### The search for a given mean nearest-neighbour distance among crystals of space group Amm2 that contain sulfur

Which of 11 crystals of space group Amm2 that contain sulfur has a mean nearest-neighbour distance of 2.239 Å, within a tolerance of 0.010 Å? To answer this, the mean nearest-neighbour distance of individual candidates is calculated in turn with PBE in VASP 6.6.1.

Each candidate is listed below together with its mean atomic mass, which is already known.

| candidate | mean atomic mass (u) |
|---|---|
| RbNa2S3 | 37.9 |
| Ag4SeS | 90.4 |
| KHf2AlS5O | 59.9 |
| MgZn3TeS3 | 55.5 |
| Mg2Zn2SeS3 | 44.3 |
| RbHf2AlS5O | 64.6 |
| Li3PSeS3 | 28.4 |
| CsHf2AlS5O | 69.3 |
| Hg4SeS3 | 122.2 |
| Mn2SeSO8 | 29.1 |
| Cd4TeS3 | 84.2 |

Earlier results for crystals of space group Amm2 that contain sulfur show that those with a higher mean atomic mass mostly also have a larger mean nearest-neighbour distance. This tendency guides the choice of candidates here. For KHf2AlS5O, the first crystal considered, the mean nearest-neighbour distance comes out as 2.307 Å. This value is too high, so a crystal with a lower mean atomic mass is considered next: MgZn3TeS3, whose mean atomic mass is 55.5 u. It gives 2.405 Å. Against the expected tendency, MgZn3TeS3 takes the value further from the target. Evidently, the mean atomic mass does not determine the outcome on its own. Since the result exceeds the target, the next candidate is chosen with a lower mean atomic mass. This is RbNa2S3, with a mean atomic mass of 37.9 u, and its calculation yields 2.581 Å. With RbNa2S3, the result diverged from the target in spite of the rule of thumb, which suggests that more than the mean atomic mass is involved. To lower the result, a candidate with a lower mean atomic mass is selected, namely Li3PSeS3 (28.4 u). It yields 2.239 Å. The result matches the target of 2.239 Å within the tolerance, so this crystal is identified as the one sought.